For YSc2InN4 (Pmmm), which biaxial strain in the (100) plane brings the mean nearest-neighbour distance to 2.298 Å, give or take 0.001 Å? We find out by running PBEsol in VASP. Keep in mind that the runs are limited to 0, +1, +2 and +3 %.

A first run at 0 % comes out at 2.293 Å.
We are too low at the moment. Recall that stretching a crystal usually moves its atoms apart. Following that, we try +2 % next, which gives 2.303 Å.
A linear estimate from the last two points puts the target near +1.0 %, so we run at +1 %, the closest setting, and get 2.298 Å.
This lands close enough to 2.298 Å, and we stop.

The following table gathers the runs discussed above and keeps the order in which they were run.

```
strain (%)  mean nearest-neighbour distance (Å)
0                                         2.293
2                                         2.303
1                                         2.298
```